**Tuning the density of states near the Fermi level of TaN (WC type) by thickness of a film with (11-20) faces**

Which thickness of a film with (11-20) faces gives TaN (WC type) a density of states near the Fermi level of 0.529 states/eV per atom within 0.007 states/eV per atom? Calculations with PBEsol in Quantum ESPRESSO 7.5 answer this. Runs are restricted to 5.9, 7.3, 8.8 and 10.2 Å, with no intermediate settings possible.

A first calculation at 10.2 Å returns 0.417 states/eV per atom. Too low a value from the first run, made at the outermost setting, leaves one side to search. Running 7.3 Å next yields 0.531 states/eV per atom. That matches the target of 0.529 states/eV per atom within the tolerance, and the search stops here.